## Share of Ga replaced by Al needed for a given band gap in Ga5InN6 (Pm)

The question here is at which share of Ga replaced by Al the band gap of Ga5InN6 (Pm) reaches 1.842 eV, within 0.060 eV. It is answered with PBE calculations in VASP 6.6.1. For this question the available runs cover 0, 40, 60, 80 and 100 % only.

Starting at 100 %, the calculation gives 2.180 eV. Too high at the extreme setting, so the next run moves inward. At 60 % the result is 1.805 eV. The value is close enough to the target of 1.842 eV, which ends the search after two runs.